### Finding the strain along [110] under uniaxial stress at which ScAlGaN3 (I4mm) has a given transverse strain

The task is to find the strain along [110] under uniaxial stress at which ScAlGaN3 (I4mm) has a transverse strain of -0.49 %. A deviation of 0.10 % is allowed. Each run is a calculation with MACE-MPA-0, done in MACE. The allowed settings are -3, -1.5, +1.5 and +3 %. We cannot run a calculation at any other setting.

First, a run at -1.5 %. This gives 0.54 %. We have a value that is too high. It is known that a crystal that is stretched in one direction usually shrinks across it. This points to +3 % as the next setting. That run gives -0.94 %. Fit a straight line to the last two points. The target falls at about +1.6 %. So the next run is at +1.5 %. It gives -0.50 %. This value is close enough to the target of -0.49 %. The search stops here.